A band gap of 0.7 eV, to within 0.1 eV, is sought among 13 crystals of space group P2_1 that contain sulfur. Each candidate in turn is calculated with PBEsol in GPAW.

For every candidate, the mean atomic mass is known in advance:

| candidate | mean atomic mass (u) |
|---|---|
| Co2SbAsS2 | 63.11 |
| Na5YSe2S2 | 42.59 |
| Rb2B2SeS5 | 43.18 |
| Na3AsSe2S2 | 45.74 |
| In4Se3S | 91.03 |
| Na5InSe2S2 | 45.18 |
| Ir2SbAsS2 | 107.54 |
| HfSnS4 | 70.91 |
| Na5AlSe2S2 | 36.40 |
| LiGaS2 | 35.20 |
| Pd2TeSeS2 | 80.59 |
| Na3PSe2S2 | 40.25 |
| Cd3S3O10 | 37.09 |

The choice is guided by earlier results for crystals of space group P2_1 that contain sulfur: within that group, those with a higher mean atomic mass mostly show a smaller band gap.

1. The search starts with Na5AlSe2S2, which gives 2.3 eV.
2. This is too high, so the next candidate has a higher mean atomic mass: HfSnS4, with 70.91 u. It gives 0.8 eV.

This crystal matches the target within the tolerance and is the one sought.